Task: tune the biaxial strain in the (0001) plane until WMoTeS3 (P3m1) has a density of 7.61 g/cm³, within 0.04 g/cm³. All runs are PBE+D3(BJ) in VASP. The available settings are limited to -3, -1.5, 0, +1.5 and +3 %, and the answer must be sought among these.

Starting point 0 %, result 7.41 g/cm³.

The value so far is too low. Since stretching a crystal usually lowers its density, the next run uses −1.5 %, which gives 7.59 g/cm³.

That matches 7.61 g/cm³ within the tolerance. Search finished.